We want the strain along [110] under uniaxial stress at which CsPbBr3 (cubic perovskite) has a volume per atom of 42.1 Å³, within 0.1 Å³. The calculations for this are done with PET-MAD-S 1.6 in UPET 0.3.1. The available settings are -3, -1.5, 0 and +3 %, and runs can only be done at these values.

The first run, at 0 %, gives 41.9 Å³. The value so far is too low. Since stretching a crystal usually gives it more volume, the next run uses +3 %, and it gives 42.2 Å³. This result is within the tolerance, and we are done after two runs. Between the runs, the value should pass 42.1 Å³ at about +2.00 %, if we interpolate.